Crystals that contain scandium: matching a target effective hole mass

Among 12 crystals that contain scandium, one with an effective hole mass of 0.342 mₑ is sought. The tolerance is 0.040 mₑ. Candidates are calculated one after the other with r2SCAN in VASP. The crystal structures were relaxed beforehand with PBEsol.

The table below shows the minimum direct gap for each candidate. These values come from earlier calculations.

```
candidate	minimum direct gap (eV)
ScAl2InN4 (R3m)	2.90
LaYSc2O6 (P4/mmm)	3.03
Y3Sc2InN6 (Cm)	1.34
Sc5GaN6 (P-6m2)	1.95
Cs2ScInH6 (Fm-3m)	1.41
ScAlN2 (C2/m)	2.18
Sc2Zn2CdO6 (R3m)	1.88
YScN2 (P2/m)	0.38
Sc2GaInO6 (R3)	4.15
ScTaPb2O6 (Amm2)	3.24
Mg3ScGaO6 (R3m)	3.30
ScInO3 (R-3)	3.72
```

Earlier results for crystals that contain scandium show a trend. Those with a larger minimum direct gap mostly have a larger effective hole mass. This guides the choice. The rule applies only to crystals that contain scandium. A first calculation for Sc2Zn2CdO6 gives 1.161 mₑ. That is too high. The next candidate has a smaller minimum direct gap. It is YScN2, with a minimum direct gap of 0.38 eV. It gives 0.364 mₑ. This is the crystal sought. The search is complete.